Determination of the pressure at which MgSiO3 (R-3) attains a specified band gap

The aim is to find the pressure at which MgSiO3 (R-3) has a band gap of 6.768 eV, to within 0.030 eV. Calculations were performed with BLYP using SIESTA 5.4.2. Before the present calculations, each structure was relaxed with PBEsol. Results exist for the settings 0, 3, 6, 9 and 12 GPa only. Intermediate settings were not computed.

At 0 GPa, the initial calculation yields 6.258 eV. A value that is too low at the outermost setting leaves only one direction open. This was the outcome of the first run, and the search continued with 3 GPa, which gave 6.443 eV. On a straight line through the last two results, the target lies at approximately 8.3 GPa. At 9 GPa, the closest available setting, the value is 6.787 eV. This value lies within the tolerance of the target, and the search stops after three runs.